### Share of Ge replaced by Si required for a target lattice parameter b in ZrGe3O8 (P2/m)

The question addressed is at which share of Ge replaced by Si the lattice parameter b of ZrGe3O8 (P2/m) comes to 2.849 Å, within 0.010 Å. It is answered with MACE-MPA-0 calculations in MACE. The available settings are limited to 0, 33.3, 66.7 and 100 %.

The first run, at 100 %, gives 2.818 Å. The first run was made at one end of the available settings, and its value was too low. Only settings on one side remain, so 33.3 % was run next. It gave 2.941 Å.

The target lies between the results at 33.3 % and 100 %, so 66.7 % is run next. It gives 2.871 Å. Neither 66.7 % nor 100 % gives a result within the tolerance, although the target of 2.849 Å lies between them and no setting exists between the two. The best of them is 66.7 %, at 2.871 Å. A straight line between their results meets 2.849 Å at about 81 %.